# Looking through crystals that contain magnesium for a wanted refractive index at 589 nm with excitons

Aim: among 9 crystals that contain magnesium, find one with a refractive index at 589 nm with excitons of 1.769 (tolerance 0.030). Each candidate is calculated in turn with HSE06+BSE, using VASP. Before these runs the structures were relaxed with a different method, r2SCAN. Before starting, the mean atomic mass of each crystal is available, as follows.

```
candidate,structure,mean atomic mass (u)
Mg3ZnSn2O8,R-3m,36
Mg3ZnSi2O8,R-3m,23
Mg3SeS2,Cmcm,36
Mg3ZnGe2O8,R-3m,29
Mg2TeSe,I-42d,64
CaMgSn2O6,R3,40
Mg2SnO4,Pbam,33
SrMgTi2O6,Fm-3m,30
MgZn2S3,Cmc2_1,42
```

Guide for the search: among crystals that contain magnesium, the mean atomic mass and the refractive index at 589 nm with excitons have mostly risen together in earlier results, a higher mean atomic mass going with a higher refractive index at 589 nm with excitons.

Started with SrMgTi2O6. Its refractive index at 589 nm with excitons comes out at 2.489. Result above target. Next candidate Mg3ZnSi2O8, whose mean atomic mass of 23 u is lower. It gives 1.754. This crystal meets the target of 1.769. Search ended after two runs.